This brief records a search among 9 crystals that contain scandium for a maximum zone-centre phonon frequency without LO shift of 257 cm⁻¹ (tolerance 20 cm⁻¹). Each candidate is calculated in turn with MACE 0.3.16 at the MACE-MPA-0 level.

Known values of mean atomic mass for the candidates are listed in the following table.

| candidate | structure | mean atomic mass (u) |
|---|---|---|
| ScFe2BiO6 | R3 | 46.16 |
| Sc2Al3Pd3 | P-4m2 | 61.26 |
| ScNbO2 | R-3m | 42.47 |
| ScNb2InO8 | P2 | 39.47 |
| ScNb2AlO8 | Cm | 32.15 |
| YScO3 | I4/mcm | 36.37 |
| ScInO2 | P6_3/mmc | 47.94 |
| ScZn5 | P6/mmm | 61.98 |
| Sc2InN3 | P-3m1 | 41.13 |

The selection is guided by a trend seen in earlier results for crystals that contain scandium: those with a higher mean atomic mass tend to have a lower maximum zone-centre phonon frequency without LO shift.

The first candidate is ScInO2, with a maximum zone-centre phonon frequency without LO shift of 533 cm⁻¹. The last value being too high, Sc2Al3Pd3 follows, with a higher mean atomic mass of 61.26 u. It returns 324 cm⁻¹. The result is too high, so a crystal with a higher mean atomic mass is taken next: ScZn5, with a mean atomic mass of 61.98 u. It gives 266 cm⁻¹. With this result inside the tolerance, the crystal is identified and the search stops.